### Finding the pressure at which Li2O (antifluorite) reaches a target band gap

Target: a band gap of 5.24 eV for Li2O (antifluorite), with a tolerance of 0.01 eV. We vary the pressure and calculate each case with WC in PySCF. Before these calculations, the structures had been relaxed with r2SCAN. The available runs are at 0, 4, 8, 12 and 16 GPa only.

At 12 GPa the result is 5.37 eV. Too high, and with a single point the direction is unclear. A second run at 8 GPa gives 5.31 eV.

A linear estimate through the last two runs points to about 3.3 GPa. We run the nearest setting, 4 GPa, and obtain 5.23 eV. This is close enough to 5.24 eV, within the tolerance. The search ends after three runs.